**Change in volume per atom across molybdenum-doped crystals that contain chromium: locating a match**

The search covers 10 molybdenum-doped crystals that contain chromium. Goal: a change in volume per atom of 1.68 %, within 0.06 %. Each candidate is run separately with r2SCAN in the unnamed code. Known from earlier calculations, the distance to the site's neighbours values of the candidates are as follows.

| candidate | crystal structure | defect | mean distance to neighbours (Å) |
|---|---|---|---|
| TiCr2 | cubic Laves | Mo-doped, cell of 24 atoms | 2.482 |
| CrRh3 | Cu3Au type | Mo-doped, cell of 32 atoms | 2.683 |
| Cr3Co3Ir2 | P-6m2 | Mo-doped, cell of 24 atoms | 2.589 |
| NbCr2 | cubic Laves | Mo-doped, cell of 24 atoms | 2.517 |
| Cr23C6 | Fm-3m | Mo-doped, cell of 29 atoms | 2.162 |
| NbCrN | P4/nmm | Mo-doped, cell of 24 atoms | 2.138 |
| TaCr2 | cubic Laves | Mo-doped, cell of 24 atoms | 2.505 |
| TaV4Cr | F-43m | Mo-doped, cell of 24 atoms | 2.899 |
| TiCrC2 | R-3m | Mo-doped, cell of 28 atoms | 2.115 |
| CrIr3 | Cu3Au type | Mo-doped, cell of 32 atoms | 2.705 |

The choice rests on earlier results for molybdenum-doped crystals that contain chromium. There, the change in volume per atom is mostly smaller where the distance to the site's neighbours is larger.

First up: Mo-doped TaCr2. Result: 1.55 %. Below target, so Mo-doped TiCr2 is chosen for its smaller distance to the site's neighbours of 2.482 Å. It yields 1.67 %. With this result, the crystal sought is identified.